Target: a mean nearest-neighbour distance of 2.3529 Å for Zn2SeS (Pmn2_1), within 0.0009 Å. The setting varied is biaxial strain in the (010) plane, and the mean nearest-neighbour distance is calculated with PBEsol using the unnamed plane-wave code. Runs are available only at -0.8, 0, +0.8 and +1.6 %.

The first run, at 0 %, gives 2.3473 Å. The value so far is too low. Since stretching a crystal usually moves its atoms apart, the next run moves to +1.6 %, which gives 2.3592 Å. On a linear estimate the target lies at about +0.75 %. Running at the nearest available setting, +0.8 %, yields 2.3531 Å. This lies within tolerance of the target of 2.3529 Å, and the search ends after three runs.